We searched for the biaxial strain in its plane that brought the band gap of WMoO6 (single layer) to 2.37 eV, to within 0.02 eV, using TASK calculations in VASP. Before these calculations, the crystal structures had been relaxed with HSE06. Only a fixed set of settings was available for the simulations: -0.8, 0, +0.8 and +1.6 %.

The initial run was made at 0 % and gave 2.10 eV.

The first value was too low. Without knowing which way to move, we ran a second calculation at +0.8 %, which gave 2.22 eV.

A straight line through the last two runs reached the target at about +1.80 %. The nearest available setting was +1.6 %, which gave 2.36 eV.

This result fell within the tolerance, so no further runs were needed. In all, the search took three runs.